## What biaxial strain in the (010) plane gives GeSn (Imm2) the wanted mean nearest-neighbour distance

I want the biaxial strain in the (010) plane at which GeSn (Imm2) has a mean nearest-neighbour distance of 2.595 Å, to within 0.001 Å. The runs are GFN1-xTB calculations in tblite. My calculations are restricted to -1, 0, +1 and +2 %, so the answer has to come from those runs.

Starting point: +2 %, giving 2.621 Å. Stretching a crystal usually moves its atoms apart. With the current value too high, that points me to 0 %, and the run there gives 2.603 Å. From a straight line through the last two runs the target should lie at about -0.9 %. At -1 %, the closest I can use, I get 2.595 Å. The result matches the target of 2.595 Å closely enough, so I end the search.

The table below gives every run in the order it was made.

| strain (%) | mean nearest-neighbour distance (Å) |
|---|---|
| 2 | 2.621 |
| 0 | 2.603 |
| -1 | 2.595 |